The question is which biaxial strain in the (001) plane gives HfVO4 (Pc) a density of 7.813 g/cm³, allowing a deviation of 0.020 g/cm³. I answer it with Quantum ESPRESSO 7.5, at the PBEsol level. I can only run calculations at the following settings: -2, -1, 0, +1 and +2 %.

The run at -1 % comes first and gives 7.905 g/cm³. With the value too high at this point, I use the fact that stretching a crystal usually lowers its density. Accordingly I run 0 % next, which gives 7.814 g/cm³. The result falls inside the tolerance, and I stop the search at this point.